Density of VWO4 (Cmmm) as a function of strain along [010] under uniaxial stress

This search varies the strain along [010] under uniaxial stress for VWO4 (Cmmm). The target is a density of 7.650 g/cm³, give or take 0.004 g/cm³. The calculations use PBE in VASP. We can run at -1, -0.5, 0, +0.5 and +1 %. No other settings are possible.

A run at +0.5 % comes first. It gives 7.589 g/cm³. The current value is too low. The next setting follows from physics, because stretching a crystal usually lowers its density. We choose 0 %. It yields 7.614 g/cm³. The last two runs, joined by a straight line, hit the target near -0.72 %. The closest available setting is -0.5 %, which gives 7.637 g/cm³. A straight line through the two latest points suggests -0.78 %. Running at -1 %, as close as the settings allow, gives 7.659 g/cm³. Between -1 % and -0.5 % the result passes the target of 7.650 g/cm³. Still, neither setting comes within the tolerance. We report -1 %, with 7.659 g/cm³, as the closest. The target would be reached at about -0.80 % on a straight line between them.